## Search over pressure for the lattice parameter c of CaHfAl2O6 (R32)

The aim is the pressure at which CaHfAl2O6 (R32) has a lattice parameter c of 12.534 Å, within 0.010 Å. Runs with PBE in Quantum ESPRESSO 7.5 are used to find it. Runs are available only at 0, 2.5, 5, 7.5 and 10 GPa.

At 7.5 GPa, the first result is 12.465 Å. So far the value was too low. The next setting, 2.5 GPa, lies on the side indicated by the fact that pressure usually shortens the lattice parameters. Its result was 12.606 Å. A straight line through the last two runs reaches the target at about 5.1 GPa. The nearest available setting, 5 GPa, gives 12.534 Å. The value is close enough to the target, so no further run is needed. The search took three runs.